### The lattice parameter a of Y2InN3 (P-3m1) as a function of pressure: work so far

At which pressure does Y2InN3 (P-3m1) reach a lattice parameter a of 3.3630 Å, within 0.0040 Å? We settle this with PBEsol calculations done in VASP 6.6.1. We can run the calculation at 0, 5, 10 and 15 GPa, but not at settings between these values.

At 0 GPa, the starting point, the result is 3.4172 Å. Our current value was too high. Physics helps here: pressure usually shortens the lattice parameters. That fixes the side of the next setting, 5 GPa, and the run there gave 3.3876 Å. A straight line through the last two runs reaches the target at about 9.2 GPa. The nearest setting available is 10 GPa, and it gives 3.3614 Å. That meets the target of 3.3630 Å within the tolerance, which ends the search after three runs.